### Which share of Br replaced by Cl gives Cs2GeSnBr6 (P4/mmm) the band gap we want

This search looks for the share of Br replaced by Cl that gives Cs2GeSnBr6 (P4/mmm) a band gap of 0.492 eV, within 0.020 eV. All runs use HSE06 in VASP 6.6.1. The structures used here come from an earlier relaxation with PBEsol. Only a fixed set of settings is available for runs, namely 0, 50, 83.3 and 100 %.

Starting at 0 %, we get 0.291 eV.

With the first run at one end of the range and its value too low, the remaining choices all lie on one side. Running 50 % gives 0.485 eV. With that, the result is inside the tolerance and no further runs are needed.